## A target maximum zone-centre phonon frequency without LO shift among crystals of space group R3m

Among 14 crystals of space group R3m, one with a maximum zone-centre phonon frequency without LO shift of 404 cm⁻¹ is sought, within 20 cm⁻¹. The candidates are calculated one by one with PET-OMat-S in UPET. Previously calculated values of the bulk modulus are shown below. Each row is one candidate.

| candidate | bulk modulus (GPa) |
|---|---|
| TaNbMo3 | 224.95 |
| Al2Cu2Ag | 107.10 |
| HfNbW2C3 | 263.59 |
| Al3GaSb3As | 51.25 |
| Ga7Sb6P | 46.49 |
| Li5AlAgSn | 35.97 |
| Si6SnPb | 64.86 |
| Al2B3Sb5 | 66.12 |
| Ti3Mo2C2N3 | 269.53 |
| Si2Sn3 | 46.31 |
| Al4GaN5 | 186.21 |
| GeSnTeS | 30.12 |
| Al5Sb2P3 | 63.28 |
| Ge2SnN4 | 185.48 |

The choice of candidate relies on earlier results for crystals of space group R3m. In those results, the maximum zone-centre phonon frequency without LO shift is mostly higher where the bulk modulus is higher.

First, Al2B3Sb5 is calculated. It gives 569 cm⁻¹.

The value exceeds the target. The search moves to a lower bulk modulus. GeSnTeS has 30.12 GPa and gives 202 cm⁻¹.

By a straight line through the last two results, the target lies near a bulk modulus of 49.93 GPa. The next candidate is Al3GaSb3As, with 51.25 GPa. It gives 347 cm⁻¹.

The last two results, joined by a straight line, suggest a bulk modulus of about 59.56 GPa. Al5Sb2P3 is nearest among those left, at 63.28 GPa. It gives 425 cm⁻¹.

The search stops with no crystal found. To fit, a crystal would need a bulk modulus of at least 51.25 GPa and at most 63.28 GPa. This follows from the results of four runs and from the rule used to pick candidates. No remaining candidate has such a bulk modulus. The nearest value came from Al5Sb2P3, which has 425 cm⁻¹.